# Search over biaxial strain in the (001) plane for a target mean nearest-neighbour distance of NaLiC2 (C2/c)

This section finds the biaxial strain in the (001) plane giving NaLiC2 (C2/c) a mean nearest-neighbour distance of 1.816 Å, within 0.001 Å, using PBE calculations in Quantum ESPRESSO. Runs exist for -1.5, -0.75, 0, +0.75 and +1.5 % only. Other settings are not covered.

The search starts at 0 %, which gives 1.820 Å. -1.5 % is chosen next. The value so far is too high, and stretching a crystal usually moves its atoms apart. The run with -1.5 % gives 1.812 Å.

From the last two points, a straight line predicts the target at about -0.75 %. Running at -0.75 %, the nearest available value, gives 1.816 Å. That lies within the tolerance, so no further runs are made.

The following table lists every run described above, in order of execution.

```
strain (%)	mean nearest-neighbour distance (Å)
0	1.820
-1.5	1.812
-0.75	1.816
```